Search for a target density among crystals that contain tin

Which of 12 crystals that contain tin has a density of 5.69 g/cm³, within 0.10 g/cm³? The density is calculated with GFN1-xTB in tblite 0.8.0, one candidate at a time.

The mean atomic mass of each candidate is already known and is listed below.

| candidate | mean atomic mass (u) |
|---|---|
| Si21Ge2Sn (Cmm2) | 35.57 |
| Ge7Sn (P3m1) | 78.39 |
| SiGe3Sn2 (Cmc2_1) | 80.57 |
| GeSn3 (P2/m) | 107.19 |
| Si14GeSn (Amm2) | 36.53 |
| Si2Ge3Sn (Imm2) | 65.46 |
| SiGe10Sn (Pm) | 72.76 |
| SiGeSn (P3m1) | 73.14 |
| Si5Sn (P2/m) | 43.19 |
| Si4Ge5Sn (I-4m2) | 59.42 |
| Si4SnC5 (P3m1) | 29.11 |
| SiGeSn (Pmma) | 73.14 |

Among crystals that contain tin, a higher mean atomic mass has mostly gone with a higher density in earlier results, and the search uses this as a guide.

The search begins with SiGe3Sn2. Its density is 5.12 g/cm³. The result falls short of the target. The next candidate therefore has a higher mean atomic mass: GeSn3 (107.19 u), which gives 5.72 g/cm³. With a result inside the tolerance, this is the crystal sought, found after two runs.